This section follows a search among 10 crystals of space group Pnma for a band gap of 1.16 eV, within 0.10 eV, in which the candidates are calculated one at a time with PBE in SIESTA.

Previous calculations have already established the formation energy of the candidates, and these values are listed here.

| candidate | formation energy (eV/atom) |
|---|---|
| PtGe | -0.42 |
| NaSbO3 | -1.36 |
| TaAsO5 | -1.86 |
| NiSi | -0.49 |
| TlAgTe | -0.21 |
| CoSi | -0.50 |
| SrZrO3 | -3.42 |
| FeAs | -0.11 |
| ReP3 | -0.34 |
| ZrTe | -0.86 |

Earlier results for crystals of space group Pnma show that those with a higher formation energy mostly have a smaller band gap. This guides the choice among the candidates. The search starts with FeAs, and the result is 0.00 eV. As the last result is too low, we move to ZrTe, whose formation energy is lower at -0.86 eV/atom, and obtain 0.00 eV. To raise the result, a crystal with a lower formation energy is chosen, namely TaAsO5 at -1.86 eV/atom, and it yields 2.94 eV. On a linear estimate from the last two results, the target corresponds to a formation energy of roughly -1.25 eV/atom. The closest remaining candidate is NaSbO3, at -1.36 eV/atom, which yields 1.15 eV. This is the crystal that was sought, and the search ends here.